# Searching crystals that contain tellurium for a target band gap

We searched 16 crystals that contain tellurium for a band gap of 2.2 eV (tolerance 0.1 eV), calculating one candidate after another with r2SCAN in the unnamed code. Previous calculations provide the mean nearest-neighbour distance for every candidate, listed below.

| candidate | structure | mean nearest-neighbour distance (Å) |
|---|---|---|
| Zn4Te2SeS | P3m1 | 2.473 |
| TlAgTe2 | I-4m2 | 2.993 |
| Sn5PbTe6 | C2/m | 3.176 |
| MgCd3Te2Se2 | P3m1 | 2.708 |
| MgPb3Te2Se2 | R3m | 3.037 |
| HfPdTe4 | P-3m1 | 2.793 |
| CdCu2SnTe4 | P1 | 2.626 |
| AlAgTe2 | I-42d | 2.675 |
| TeSeO6 | R-3 | 1.813 |
| In2TeS2 | I4_1md | 2.533 |
| KNaGa2Te4 | I422 | 2.859 |
| Zn6TeS5 | C2 | 2.359 |
| Mg2PbTe2Se | Cm | 2.735 |
| GeSnTe2 | Cm | 2.908 |
| AuPd2Te6 | P-31m | 2.741 |
| HfTiTe4 | P-4m2 | 2.846 |

Earlier results for crystals that contain tellurium suggest that the band gap is mostly smaller where the mean nearest-neighbour distance is larger, and the search uses this as a guide. The first candidate is TlAgTe2, with a band gap of 0.0 eV. Too low. A smaller mean nearest-neighbour distance should help, so Zn6TeS5 (2.359 Å) comes next, giving 2.2 eV. This meets the target of 2.2 eV, so it is the crystal in question.